Which of 10 crystals of space group Cm has a maximum zone-centre phonon frequency without LO shift of 212 cm⁻¹, within 10 cm⁻¹? I calculate the maximum zone-centre phonon frequency without LO shift with PET-OMat-S+D3(BJ) in UPET 0.3.1, one candidate at a time. From earlier calculations I already know the volume per atom of every candidate:

```
candidate     volume per atom (Å³)
Bi3Sb3Te5Se4                30.572
Al2AsP                      21.453
HfPt2Se5S                   21.370
Bi2I5Br                     41.427
GeSnSb4Se8                  26.162
As4Se3S3                    22.018
AlB5AsN5                    12.472
ZrHf2SeS5                   22.122
MgCd5SeS5                   25.258
AlInS3                      20.519
```

In earlier results for crystals of space group Cm, the volume per atom and the maximum zone-centre phonon frequency without LO shift mostly move in opposite directions: a larger volume per atom usually means a lower maximum zone-centre phonon frequency without LO shift. I let this guide the search.

The first candidate is Bi3Sb3Te5Se4, and its maximum zone-centre phonon frequency without LO shift comes out as 171 cm⁻¹. I need a higher value, so I go to a crystal with a smaller volume per atom. For GeSnSb4Se8, with 26.162 Å³, I get 210 cm⁻¹. That fits 212 cm⁻¹ within the tolerance, and the search ends after two runs.